This part concerns Cd3SeS2 (P3m1). Using G0W0@PBE calculations in ABINIT 10.8.3, I search for the biaxial strain in the (0001) plane at which its minimum direct gap is 1.22 eV, give or take 0.01 eV. For the structures I used geometries previously relaxed with PBE. I have set up calculations at -3, -2, -1 and 0 % only. Settings between these values are not possible.

My first calculation was at 0 %. The result is 1.28 eV. Since the first value, taken at one end of the available settings, was too high, the remaining candidates all lie on a single side. Next comes -1 %, and it gives 1.26 eV. A straight line through the last two runs reaches the target at about -3.0 %. The nearest available setting is -3 %, which gives 1.17 eV. Fitting a line to the last two runs puts the target at about -1.9 %, so I went to -2 % as the nearest setting. It gives 1.22 eV. This meets the target within the tolerance, so I concluded the search after four runs.